Which of 13 crystals that contain rubidium has a mean nearest-neighbour distance of 3.04 Å, to within 0.06 Å? To answer this, the mean nearest-neighbour distance is calculated for individual candidates in turn, using SevenNet-l3i5 in SevenNet.

The mean atomic mass of each candidate is already known and is listed below.

| candidate | structure | mean atomic mass (u) |
|---|---|---|
| Rb2NaCrF6 | Fm-3m | 36.0 |
| RbLaHf2S6 | P4/mmm | 77.4 |
| RbKCa2F6 | Fm-3m | 31.9 |
| Rb2SnI6 | Fm-3m | 116.8 |
| CsRbGeF6 | P3m1 | 45.0 |
| CsRbLu2Se4 | P1 | 110.5 |
| RbKHg2F6 | P4/mmm | 64.0 |
| RbNaSe | half-Heusler | 62.5 |
| RbNiF3 | cubic perovskite | 40.2 |
| Rb3NaO12 | I-42m | 29.5 |
| RbS3Cl | R3m | 43.4 |
| RbZn2BO3F2 | R32 | 34.8 |
| Cs2RbF3 | I4/mmm | 68.0 |

The selection relies on a trend seen in earlier results for crystals that contain rubidium: those with a higher mean atomic mass mostly have a larger mean nearest-neighbour distance.

For RbLaHf2S6, the first candidate, the calculated mean nearest-neighbour distance is 2.67 Å. The result lies below the target, so CsRbLu2Se4 is taken next because of its higher mean atomic mass of 110.5 u. It gives 3.01 Å. This satisfies the target: CsRbLu2Se4 gives 3.01 Å. The search ends here.